Pressure and the density of Mg2TiO4 (spinel)

We seek the pressure at which Mg2TiO4 (spinel) has a density of 3.740 g/cm³, within 0.010 g/cm³. The answer comes from PBEsol calculations in VASP. The calculations can be done at 0, 2.5, 5, 7.5 and 10 GPa only.

The first run, at 0 GPa, gives 3.627 g/cm³. A value that is too low calls for a change of setting. Since pressure raises the density, the change went toward 5 GPa. This gave 3.733 g/cm³. The value falls within the tolerance. The search took two runs in all.